Target: a surface energy of 0.68 J/m² for CdGeN2 (P3m1), within 0.01 J/m². The setting to vary is the thickness of a film with (11-20) faces. All runs use PBEsol in VASP. The search is limited to 4.9, 6.6, 8.2 and 9.8 Å. Runs cannot be made at any other setting.

The opening run uses 9.8 Å. It yields 0.62 J/m². Run one sat at the edge of the available settings. It came out too low. The remaining candidates all lie on one side. Next is 6.6 Å. Its value is 0.71 J/m². The target falls between the values at 6.6 Å and 9.8 Å. The next run goes in between, at 8.2 Å. The result is 0.68 J/m². This is within the tolerance. The search ends.

All runs are collected below. The order is the order of calculation.

| thickness (Å) | surface energy (J/m²) |
|---|---|
| 9.8 | 0.62 |
| 6.6 | 0.71 |
| 8.2 | 0.68 |